The band gap of LiCr2InF8 (I422) as a function of biaxial strain in the (001) plane

Calculations with LDA+U, run in SIESTA 5.4.2, were set up to find the biaxial strain in the (001) plane at which the band gap of LiCr2InF8 (I422) reached 1.615 eV, give or take 0.010 eV. Before these calculations, the crystal structures had been relaxed with PBE. Only a fixed set of settings was available for the simulations: -2.4, -1.2, 0, +1.2 and +2.4 %.

A first calculation at 0 % yielded 1.550 eV.

The first value was too low. Without knowing which way to move, we ran a second calculation at −1.2 %, which gave 1.610 eV.

The value was within the tolerance of the target, which ended the search after two runs.